# Candidates for a given volume per atom from crystals that contain magnesium

Among 12 crystals that contain magnesium, which one has a volume per atom of 23.7 Å³? The tolerance is 0.6 Å³. Candidates are calculated one after another with PET-OMAD-S in UPET.

The following table gives the mean atomic mass of all candidates. These values were available before the search.

```
candidate,structure,mean atomic mass (u)
MgSnPb4Se6,P2/m,120
Mg4TlAg3,Im-3m,78
MgSnO3,R-3,38
CaMgTe2,P3m1,80
LiMg2,P-3m1,19
MgCd5As4,P-42m,89
MgCu3Se2S2,P3m1,55
MgZn3Se2S2,Cm,55
MgZn2O3,P6_3mc,34
LuMg3,Cu3Au type,62
MgZnCu6,P4/mmm,59
Mg2SnPBr3,P4/mmm,63
```

Within crystals that contain magnesium, the mean atomic masses and volumes per atom from earlier results mostly rise together. A higher mean atomic mass thus points to a larger volume per atom. This guides which candidate is tried next.

We start with MgZn3Se2S2. The calculation gives 21.6 Å³.

The value is below the target. The next candidate needs a higher mean atomic mass. Mg2SnPBr3 has 63 u and gives 24.9 Å³.

From a linear estimate through the last two points, the target lies at a mean atomic mass of about 60 u. MgZnCu6, at 59 u, comes closest and returns 12.3 Å³.

The result falls short of the target. So we choose LuMg3, whose mean atomic mass is higher at 62 u. Its result is 23.8 Å³.

This matches the target of 23.7 Å³ within the tolerance. It is the crystal that was sought.